The question here is which of 12 crystals of space group Pm that contain sulfur has a band gap of 0.547 eV, within 0.030 eV, where the band gap is calculated with PBEsol in FLEUR MaX-R8.1 one candidate at a time. Before these calculations, all structures were relaxed with PBE. The following table lists the mean atomic mass of all candidates, which is already available.

| candidate | mean atomic mass (u) |
|---|---|
| ZnCd3TeSeS2 | 84.16 |
| ZnCd3Se3S | 83.95 |
| Cd5HgTe2SeS3 | 99.42 |
| Pb2TeS | 143.51 |
| SnPbTeS | 121.39 |
| BeCd2HgS4 | 70.33 |
| Ge2TeS | 76.23 |
| Cd5HgTe3S3 | 103.47 |
| MgCdHg2Te3S | 119.09 |
| Ge3SnTe2SeS | 87.85 |
| ZnCdSeS | 72.21 |
| ZnCd3Se2S2 | 78.08 |

Earlier results for crystals of space group Pm that contain sulfur show that those with a higher mean atomic mass mostly have a smaller band gap, and this guides which candidate to try next. The search begins with SnPbTeS, at 0.411 eV. Below target. A candidate with a lower mean atomic mass is taken: Cd5HgTe3S3, mean atomic mass = 103.47 u, giving 0.000 eV. With Cd5HgTe3S3 the value moved the wrong way, so factors other than the mean atomic mass must play a part. The search goes on. Because the result is too low, we choose BeCd2HgS4 next, whose mean atomic mass of 70.33 u is lower. Its value is 0.881 eV. A straight line through the last two results puts the target at a mean atomic mass of about 82.89 u. Of the remaining candidates, ZnCd3Se3S comes nearest with 83.95 u, and it gives 0.529 eV. This is within the tolerance, so ZnCd3Se3S is the answer, with a value of 0.529 eV.